## Finding the biaxial strain in the (0001) plane that gives WSe2 (P6_3/mmc) a wanted band gap

For WSe2 (P6_3/mmc), we look for the biaxial strain in the (0001) plane that brings the band gap to 0.868 eV, within 0.005 eV. Each setting is calculated with PBE, using GPAW. These values rest on structures relaxed earlier with PBE+D3(BJ). The calculations are limited to 0, +1.5, +3 and +4.5 %, and no other settings are possible.

Starting at +4.5 %, the value comes out as 0.595 eV.

First run: extreme setting, value too low. Only the settings on one side remain, so +1.5 % comes next. Result: 0.868 eV.

This is within the tolerance, so the search stops here.